### Mean nearest-neighbour distance of Si3Ge (R3m) as a function of biaxial strain in the (0001) plane

We look for the biaxial strain in the (0001) plane at which Si3Ge (R3m) has a mean nearest-neighbour distance of 2.369 Å, within 0.002 Å. The runs use PBEsol in GPAW 26.7.0. The set of settings for which results can be obtained is limited to -2, -1, 0, +1 and +2 %.

The first run, at 0 %, gives 2.366 Å. The current result is too low. It is known that stretching a crystal usually moves its atoms apart. The search therefore moves to +2 %, which yields 2.381 Å. The target is enclosed by the runs at 0 % and +2 %. At +1 %, between them, the value is 2.375 Å. Result: no setting is within the tolerance. The target 2.369 Å is bracketed by the neighbours 0 % and +1 %, but both miss it. Closest: 0 %, with 2.366 Å. Linear estimate for the target: about +0.3 %.